We search 12 crystals that contain magnesium for a maximum zone-centre phonon frequency without LO shift of 798.2 cm⁻¹, within 30.0 cm⁻¹, calculating one candidate at a time with PBEsol in VASP. We already know the mean nearest-neighbour distance of each candidate from previous calculations. The values are as follows.

| candidate | structure | mean nearest-neighbour distance (Å) |
|---|---|---|
| Mg3ZnS4 | P-6m2 | 2.437 |
| LaLuMgO4 | I4mm | 2.036 |
| Li2MgPb | P6_3/mmc | 2.833 |
| MgZnO2 | P6_3mc | 1.972 |
| Lu2MgAl | Heusler | 3.077 |
| MgZnW2O8 | P2 | 1.881 |
| MgAl4PbO8 | F-43m | 1.971 |
| Cs2MgS2O6 | R-3m | 1.872 |
| Mg5ZnSe6 | C2/m | 2.695 |
| MgHg3O4 | Pmmm | 2.233 |
| KMgSb | P4/nmm | 3.141 |
| MgCdSnS3 | P3m1 | 2.694 |

For crystals that contain magnesium, earlier results link a larger mean nearest-neighbour distance to a lower maximum zone-centre phonon frequency without LO shift in most cases. We let this steer the search.

We start with Li2MgPb, whose maximum zone-centre phonon frequency without LO shift comes out at 351.5 cm⁻¹. That is too low, so we turn to a crystal with a smaller mean nearest-neighbour distance: LaLuMgO4, with 2.036 Å. It gives 812.8 cm⁻¹. This is the crystal we are looking for, so the search stops here.